Question: at which biaxial strain in the (110) plane does the volume per atom of Ti6Ni16Ge7 (Fm-3m) reach 12.469 Å³, within 0.020 Å³? Calculations with PBEsol in the unnamed code are used to find out. Runs can be done only at 0, +1.2, +2.4 and +3.6 %.

Starting at +2.4 %, the calculation gives 12.627 Å³. Stretching a crystal usually gives it more volume. With the value too high, that points to 0 % as the next setting. Result: 12.291 Å³. Drawing a straight line through the two latest results points to roughly +1.3 %. At +1.2 %, the nearest setting, the value is 12.460 Å³. Close enough to 12.469 Å³. Stopped after three runs.